We want the share of Ni replaced by Fe at which Ni (fcc) has a bulk modulus of 197.31 GPa, to within 7.00 GPa. The runs use MACE-MPA-0 in MACE 0.3.16. The available settings are 0, 25, 50 and 100 %. There are no runs at any other setting.

The first run is at 0 % and gives 216.08 GPa. Too high at an extreme setting means the search can only move one way. The next run uses 25 % and returns 212.10 GPa. The last step helped but fell short, so 100 % next. It gives 63.62 GPa. The target lies between the results at 25 % and 100 %, so next is 50 %, between the two. It gives 179.50 GPa. So the target of 197.31 GPa is bracketed by the neighbours 25 % and 50 %, yet both fall outside the tolerance. That ends the search with no setting found. 25 % is closest, giving 212.10 GPa. On a straight line between the two, the target would sit at about 36 %.